Among 11 crystals that contain gallium, we seek one whose heat capacity at 300 K equals 23.4 J/(K·mol of atoms) within 0.3 J/(K·mol of atoms). The heat capacity at 300 K is computed with PBEsol in VASP, for a single candidate per run.

The following table gives, for each candidate, the mean nearest-neighbour distance as found in earlier calculations.

\begin{tabular}{lr}
\hline
candidate & mean nearest-neighbour distance (Å) \\
\hline
Ga2Pt (antifluorite) & 2.5635 \\
Al3GaP4 (P-43m) & 2.3651 \\
GaP (zinc blende) & 2.3543 \\
GaAl3As4 (I-42m) & 2.4581 \\
NbGaNi2 (Heusler) & 2.5580 \\
GaCuO2 (R-3m) & 1.8820 \\
GaAlN2 (R-3m) & 2.0546 \\
GaN (rock salt) & 2.1113 \\
GaIn3P4 (P-4m2) & 2.4816 \\
Al2GaN3 (I4/mmm) & 2.0268 \\
GaAl3N4 (Cm) & 1.8976 \\
\hline
\end{tabular}

The choice is guided by earlier results for crystals that contain gallium. In those, crystals with a larger mean nearest-neighbour distance mostly show a higher heat capacity at 300 K.

We start with Al2GaN3 and obtain a heat capacity at 300 K of 17.8 J/(K·mol of atoms).

We are below the target and go to a larger mean nearest-neighbour distance: the calculation for NbGaNi2, with a mean nearest-neighbour distance of 2.5580 Å, yields 24.9 J/(K·mol of atoms).

The last two results, on a straight line, point to a mean nearest-neighbour distance of roughly 2.4458 Å. Among those left, GaAl3As4 is closest (2.4581 Å). Result: 22.4 J/(K·mol of atoms).

From a linear estimate through the two most recent results, the target should lie at a mean nearest-neighbour distance of about 2.4981 Å. The next candidate is GaIn3P4, with 2.4816 Å, and it gives 22.5 J/(K·mol of atoms).

Here the search is closed with a negative result. The wanted crystal, aimed at 23.4 J/(K·mol of atoms), should have a mean nearest-neighbour distance from 2.4816 Å to 2.5580 Å, judging by the guiding rule and the data at hand. No untried candidate has a mean nearest-neighbour distance there. Of all four runs, the one closest to the goal gave 22.5 J/(K·mol of atoms) for GaIn3P4.